The question was at which share of P replaced by As the maximum zone-centre vibration frequency of GaIn5P6 (Pm) would reach 241.78 cm⁻¹, within 5.00 cm⁻¹, and we answered it with MACE-MPA-0+D3(BJ) calculations in MACE 0.3.16. Only the settings 33.3, 50, 83.3 and 100 % are admissible for the calculations.

We started at 50 % and got 329.13 cm⁻¹. That was too high, and from one run we could not tell which way to move, so we ran a second one at 83.3 %. It gave 328.57 cm⁻¹. The direction was right, but we had not gone far enough. We continued to 100 %, which came out at 238.75 cm⁻¹. That was within the tolerance, so we stopped there. For exactly 241.78 cm⁻¹, interpolating between the runs gave a setting of about 99.4 %.